The aim is to find the strain along [110] under uniaxial stress at which the density of Mo (bcc) comes to 10.154 g/cm³, within 0.004 g/cm³. Calculations with r2SCAN in the unnamed plane-wave code are used for this. Runs can be carried out at the following settings only: -1, -0.5, 0, +0.5 and +1 %.

The initial run at 0 % gives a value of 10.199 g/cm³. As stretching a crystal usually lowers its density, and the present result is too high, the setting +0.5 % lies on the appropriate side. Its run gives 10.178 g/cm³. The last two runs, joined by a straight line, point to about +1.07 %. At +1 %, the nearest setting available, the result is 10.156 g/cm³. The result lies within the tolerance of the target value, so the search is complete after three runs.